Starting from 10 crystals that contain zirconium, candidates were calculated one by one with optB88-vdW in SIESTA 5.4.2 to find one with a density of states near the Fermi level of 0.178 states/eV per atom, within 0.030 states/eV per atom. All crystal structures came from an earlier relaxation with r2SCAN.

The table below gives the known mean atomic mass of each candidate.

```
candidate,mean atomic mass (u)
Zr4CN (Cmmm),65.2
ZrWSi2 (P-6m2),82.8
ZrN (rock salt),52.6
ZrTiC2 (Pmmn),40.8
ZrTaC (P3m1),94.7
ZrHf5N2 (C2),126.5
Zr3TiC4 (Pm-3m),46.2
ZrWC2 (P-6m2),74.8
Zr3NbC4 (Pm-3m),51.8
BaSrZrNbO6 (Pmmm),50.5
```

The choice of the next candidate was guided by earlier results for crystals that contain zirconium: in these, a higher mean atomic mass was mostly found together with a higher density of states near the Fermi level. The first candidate was Zr4CN, with a density of states near the Fermi level of 0.654 states/eV per atom. The value exceeded the target, so the search moved to a lower mean atomic mass, taking ZrTiC2 (40.8 u). It gave 0.149 states/eV per atom. This crystal met the target of 0.178 states/eV per atom and was therefore the one sought.